### The pressure at which HfB2 (P6/mmm) reaches a target bulk modulus

We ask at which pressure the bulk modulus of HfB2 (P6/mmm) reaches 230.74 GPa, within 2.00 GPa. We answer this with PET-OMAD-S calculations in UPET. Calculations are available only at 0, 2.5, 5 and 10 GPa.

The first run, at 5 GPa, gives 240.35 GPa. The result lies above the target. A second run at 0 GPa is needed to find the direction. It yields 225.90 GPa. We draw a straight line through the last two results. It reaches the target at about 1.7 GPa. At 2.5 GPa, the nearest option, we obtain 231.57 GPa. The search is complete after three runs, as this result lies within the tolerance.